We look for a crystal with a Young's modulus of 274 GPa, within 4 GPa. There are 12 crystals of space group I4/mmm that contain molybdenum to choose from. Each candidate is calculated on its own, with EAM in LAMMPS.

The table below shows the volume per atom for each candidate. These values come from earlier calculations.

| candidate | volume per atom (Å³) |
|---|---|
| TaW2Mo2 | 16.2 |
| TaW5Mo2 | 16.1 |
| TiTaMo10 | 15.9 |
| TaWMo10 | 15.8 |
| Ta2Mo5 | 16.2 |
| WMo8 | 15.7 |
| TiMo8 | 15.8 |
| W4Mo3 | 15.9 |
| TaMo2 | 16.3 |
| WMo2 | 15.8 |
| Ta2Mo3 | 16.5 |
| TiMo2 | 16.1 |

Among crystals of space group I4/mmm that contain molybdenum, the Young's modulus is mostly lower where the volume per atom is larger. This is known from earlier results. We choose candidates with it in mind. The first candidate is WMo2. The calculation gives 347 GPa. The result is too high. Next comes a crystal with a larger volume per atom. We take TaMo2 (16.3 Å³) and get 263 GPa. The value is below the target. So the next crystal should have a smaller volume per atom. Ta2Mo5 has 16.2 Å³, and it gives 272 GPa. So this crystal is the one we wanted. We stop.